The question addressed by these PBEsol calculations in GPAW 26.7.0 is at which strain along [001] under uniaxial stress the transverse strain of Si3Ge2SnC2 (Cm) equals 0.297 %, within a tolerance of 0.050 %. Only the settings -2, -1, +1 and +2 % were available for the runs.

The first run, at −2 %, gives 0.530 %. At this point the result is too high. It is known that a crystal that is stretched in one direction usually shrinks across it. This points the search toward −1 %, where the value is 0.271 %. The value is close enough to the target, and the search ends after two runs.